The aim was to find the pressure at which the change in volume per atom of Al12NiAgRh2 (I4/mmm) reached -6.011 %, within 0.200 %. This was answered with PBEsol calculations in VASP. Runs were possible only at the following settings: 2, 4, 6 and 8 GPa.

The search began at 6 GPa, which gave -4.642 %.

The result exceeded the target, but a single run gave no direction. A second run at 8 GPa gave -5.960 %.

This was close enough to -6.011 %, and the search was closed after two runs.